The question here is which of 11 crystals of space group P3m1 has a minimum optical phonon frequency of 123 cm⁻¹, within 3 cm⁻¹. We calculate the minimum optical phonon frequency for one candidate at a time with PBEsol in GPAW.

From previous calculations, we already know the mean nearest-neighbour distance of every candidate. They are listed below.

| candidate | mean nearest-neighbour distance (Å) |
|---|---|
| Ge2SnSe3 | 2.75 |
| Al2CuRh | 2.51 |
| CuAgI2 | 2.64 |
| Ga2InSbAs2 | 2.54 |
| InAuTe2 | 2.74 |
| Ge2SnTe3 | 2.91 |
| Ge2SnS3 | 2.65 |
| AlInCO | 1.99 |
| Mg2SeS | 2.49 |
| LaLuO3 | 2.27 |
| GaAgTeSe | 2.75 |

To choose among the candidates, we lean on earlier results for crystals of space group P3m1. In those, a larger mean nearest-neighbour distance mostly came with a lower minimum optical phonon frequency. The first candidate is CuAgI2, and its minimum optical phonon frequency comes out as 27 cm⁻¹. To bring the value up, we choose a crystal with a smaller mean nearest-neighbour distance, namely AlInCO (1.99 Å). The result is 123 cm⁻¹. So this crystal matches within the tolerance, and the search stops here.